Our goal: tune the biaxial strain in the (0001) plane until the band gap of HfSeS (P3m1) comes to 0.577 eV, to within 0.030 eV. Each run is an LDA calculation done in the unnamed code. The settings we can run are -3, 0, +1.5 and +3 %, and those are the only ones available to us.

A first run at 0 % gives 0.299 eV. The value is below the target, and one point doesn't show us the direction. A second run at +3 % gives 0.566 eV. That is within the tolerance of the target, so the search ends here.